## Search over number of layers for a target minimum direct gap of WS2 (P6_3/mmc)

The minimum direct gap of WS2 (P6_3/mmc) should reach 1.928 eV within 0.005 eV. The number of layers is varied to find the point. Method: LDA, program: GPAW. Geometry relaxation was done separately, using rev-vdW-DF2. The choice is limited to 1, 2, 3 and 5 layers. Runs at other settings are not possible.

The first run is at 3 layers. It gives 1.840 eV.

This is too low. One run does not show which way to go, so a second run is made at 1 layer. It gives 1.931 eV.

This is close enough. The search is complete after two runs.